**Searching films with (001) faces for a wanted electron affinity**

Our aim was to find a candidate among 10 films with (001) faces with an electron affinity within 0.20 eV of 7.91 eV. The calculations were done one crystal at a time in CP2K with PBE+D3(BJ). We did not relax the structures in this step. They had already been relaxed with PBEsol. The table below lists the band gap of each candidate, taken from earlier calculations.

| candidate | crystal structure | film | band gap (eV) |
|---|---|---|---|
| LiAgF4(001) | P2_1/c | 8.1 Å | 1.2 |
| Ge2SnO6(001) | C2/c | 5.3 Å | 1.2 |
| Sn(001) | diamond | 6.5 Å, H-capped | 1.4 |
| KSbO2(001) | C2/c | 9.2 Å | 2.0 |
| SiGeO4(001) | P2_1 | 7.0 Å | 2.9 |
| GeSnO4(001) | P-42_1m | 6.1 Å | 1.4 |
| Mg3Zn2O5(001) | Immm | 22.5 Å | 1.4 |
| Sr4H7Br(001) | – | 14 Å, Br at the surface | 3.3 |
| Sr4H7Cl(001) | – | 14 Å, Cl at the surface | 3.3 |
| Al2O3(001) | C2/m | 21.9 Å | 2.9 |

Earlier results for films with (001) faces show that those with a larger band gap mostly have a smaller electron affinity. We used this to guide which candidate to try.

1. We started with Mg3Zn2O5(001), which gives 2.86 eV.
2. This is lower than we want, so we went to LiAgF4(001), whose band gap of 1.2 eV is smaller. We get 7.86 eV.

That is close enough, so this is the one.